We looked for the biaxial strain in its plane that brings the band gap of ZrHfS4 (single layer) to 1.098 eV (tolerance 0.020 eV), calculating with LDA in SIESTA 5.4.2. Before the calculations, the structures were relaxed using PBEsol. Only -1, 0, +1 and +2 % can be used as settings for the runs.

Starting at 0 %, we obtain 0.966 eV. Too low, but a single run gives no direction, so we added a run at +2 %. It gives 1.195 eV.

The last two points, joined by a straight line, meet the target at about +1.2 %. We used +1 %, the nearest setting, which gives 1.085 eV. This is close enough to 1.098 eV, and the search ends after three runs.